### A search for a set formation energy across crystals that contain aluminium

The task is to find which of 10 crystals that contain aluminium has a formation energy of -2.25 eV/atom, within 0.06 eV/atom. We calculate the formation energy one candidate at a time with MS-PBEl in VASP 6.6.1.

Earlier calculations supply the mean nearest-neighbour distance for every candidate. The table collects these values.

```
candidate          mean nearest-neighbour distance (Å)
V3Al2WC2 (P3m1)                                   2.21
TiTaAl6 (P4/mmm)                                  2.72
Hf2AlSi2 (Immm)                                   2.56
Zr5HfAl2N2 (Amm2)                                 2.39
TiTaAl4 (Amm2)                                    2.73
Zr3AlN (Cmcm)                                     2.40
NbAlN2 (P3m1)                                     1.95
NbAl3 (I4/mmm)                                    2.72
CaAlAsO (P6_3mc)                                  2.09
Li3Al2GaO6 (Cm)                                   1.79
```

Among crystals that contain aluminium, those with a larger mean nearest-neighbour distance mostly have a higher formation energy, according to earlier results. We use this to choose the next candidate.

The first calculation, for CaAlAsO, returns a formation energy of -1.88 eV/atom. Above target. Next comes NbAlN2, with a smaller mean nearest-neighbour distance (1.95 Å), and the result is -0.80 eV/atom. The result for NbAlN2 moves away from the target, against the rule of thumb, so mean nearest-neighbour distance is not the only factor. The search continues. To bring the value down, we pick a crystal with a smaller mean nearest-neighbour distance, Li3Al2GaO6 at 1.79 Å. It gives -2.25 eV/atom. That result matches the target within the tolerance, and this crystal is the one the search looks for.